Finding the share of Li replaced by Mg that gives Li (bcc) the wanted Young's modulus

Let's find which share of Li replaced by Mg brings the Young's modulus of Li (bcc) to 18 GPa, within 2 GPa. The calculations use PET-OMAD-S in UPET. Runs exist for 0, 25, 50 and 75 %. Those are the only settings we can pick from.

At 50 %, the first calculation comes out at 38 GPa.

That's over the target, and a single run doesn't show the direction. So we try 25 %, and that gives 18 GPa. So the result falls within the tolerance, and the search is finished after two runs.